## Screening crystals of four elements for a wanted mean nearest-neighbour distance

We are looking for a crystal among 14 crystals of four elements with a mean nearest-neighbour distance of 2.148 Å, give or take 0.020 Å. Each candidate is calculated in turn with PBEsol in Quantum ESPRESSO. The table below gives the mean atomic mass of each candidate, which is known beforehand.

| candidate | structure | mean atomic mass (u) |
|---|---|---|
| LaYTa2O8 | C2 | 60 |
| Ba2Ga2HgO6 | R-3m | 65 |
| CdPbTeSe | P3m1 | 132 |
| CsRbPdCl6 | F-43m | 60 |
| CsYCdN2 | P-4m2 | 72 |
| SiGePb2O8 | P3m1 | 54 |
| Ba3NbRhO7 | I4mm | 60 |
| FeCo2NiB2 | Fmm2 | 42 |
| YCuSO | Pmm2 | 50 |
| Ba2Hf2S3O3 | Fmmm | 78 |
| SrZnH2F2 | Cmmm | 32 |
| CsTlP2S6 | Imm2 | 59 |
| Na2GaCoO4 | C2/m | 30 |
| AlB3AsP3 | P3m1 | 28 |

In earlier results for crystals of four elements, the crystals with a larger mean nearest-neighbour distance were mostly the ones with a higher mean atomic mass, so we use the mean atomic mass to guide the search. The first candidate is CdPbTeSe, and its mean nearest-neighbour distance comes out as 2.754 Å. To bring the value down, we choose a crystal with a lower mean atomic mass, namely CsYCdN2 (72 u). The result is 2.489 Å. Too high, so the next candidate should have a lower mean atomic mass. We take FeCo2NiB2 (42 u) and get 2.103 Å. A straight line through the last two results puts the target at a mean atomic mass of about 45 u. Of the candidates left, YCuSO comes nearest (50 u), and it gives 2.157 Å. This is close enough to the target of 2.148 Å, so the search ends with this crystal after four runs.